## Finding the right pressure for the minimum optical phonon frequency of Co3IrSi3Ge (R3)

Our aim was to tune the pressure until the minimum optical phonon frequency of Co3IrSi3Ge (R3) came within 1 cm⁻¹ of 136 cm⁻¹. All runs were done in VASP with PBE. Our choice was restricted to the settings we could actually run, which were 0, 2.5, 5 and 7.5 GPa.

The first run, at 0 GPa, gives 123 cm⁻¹. The value from the first run, at the extreme setting, was too low. With only one direction left to go, we moved on to 2.5 GPa. This run gave 130 cm⁻¹.

The linear estimate from the last two runs is about 4.6 GPa. We used 5 GPa, the nearest available setting, which gives 136 cm⁻¹. We stopped here, since this result is within the tolerance. In total the search took three runs.